**Target minimum optical phonon frequency for Be (hcp), varying the biaxial strain in the (0001) plane**

For Be (hcp), the biaxial strain in the (0001) plane is varied until the minimum optical phonon frequency is 460.94 cm⁻¹ within 0.50 cm⁻¹. Each run is an optB86b-vdW calculation in VASP 6.6.1. Calculations are available at -1.6, -0.8, 0, +0.8 and +1.6 % and at no other settings.

A first calculation at 0 % yields 463.36 cm⁻¹. That is too high, and one run does not show which way to go, so a second run is made at -1.6 %. It gives 468.45 cm⁻¹. Following a straight line through the last two runs, about +0.76 % should hit the target. At +0.8 %, the nearest setting available, the result is 460.78 cm⁻¹. Close enough to 460.94 cm⁻¹, and the search stops here.